The task is to find the share of Ga replaced by Al at which Ga3SbAs2 (P3m1) has a lattice parameter a of 4.1142 Å, within 0.0007 Å, using PBEsol in VASP 6.6.1. Calculations are available only at 0, 33.3, 50 and 83.3 %.

The first result, at 83.3 %, is 4.1292 Å. At the first setting, which lies at one end of those available, the value is too high. It follows that the next candidate is 33.3 %. This run gives 4.1177 Å.

Continuing in the same direction, a run at 0 % gives 4.1146 Å. That is close enough to 4.1142 Å. The search needed three runs in all.